We search among 16 crystals of space group Cm that contain carbon for one with a formation energy of 0.67 eV/atom. A difference of 0.05 eV/atom is allowed. Each candidate is calculated in turn with PBEsol in VASP 6.6.1.

We already have the volume per atom for all candidates from earlier calculations. They are listed below.

| candidate | volume per atom (Å³) |
|---|---|
| Nb3CrC2N2 | 10.29 |
| Si3PbC4 | 12.04 |
| Si7Sn3C2 | 17.98 |
| HfTa6NbC4 | 13.88 |
| Si5Ge2Sn2C | 20.52 |
| TaNbC2 | 10.99 |
| Ta2VW3C6 | 10.45 |
| TiSiC2 | 11.61 |
| Sn5C3 | 20.00 |
| TiMoCN | 10.60 |
| Si7GeSnC3 | 15.14 |
| Nb3AlC2N2 | 10.66 |
| TiTaCN | 10.22 |
| Sb6Se5C5 | 21.56 |
| Sn7C | 28.61 |
| GeSn3C2 | 19.40 |

Earlier results for crystals of space group Cm that contain carbon show a pattern. Those with a larger volume per atom mostly have a higher formation energy. We use this to choose the next candidate.

First we calculate Ta2VW3C6. Its formation energy is -0.20 eV/atom. This lies below the target. So we move to a larger volume per atom. Si7Sn3C2 has 17.98 Å³ and gives 0.31 eV/atom. The straight line through the last two results reaches the target at a volume per atom of about 23.30 Å³, and Sb6Se5C5 (21.56 Å³) is closest among those left. It gives 0.70 eV/atom. It is within the tolerance, so the search ends with this crystal.